For K2NbSbO6 (Pmm2), the biaxial strain in the (100) plane that gives a density of 5.372 g/cm³, within 0.010 g/cm³, is sought with PBEsol calculations in the unnamed code. Runs can be made at -3, -2, -1 and 0 % and at no other settings.

The search starts at 0 % and gets 5.111 g/cm³. The current value is too low. As stretching a crystal usually lowers its density, the search steps to −1 % and obtains 5.194 g/cm³. A straight line through the last two runs reaches the target at about −3.1 %. The nearest available setting, −3 %, gives 5.367 g/cm³. This is within tolerance of the target, 5.372 g/cm³, and the search ends after three runs.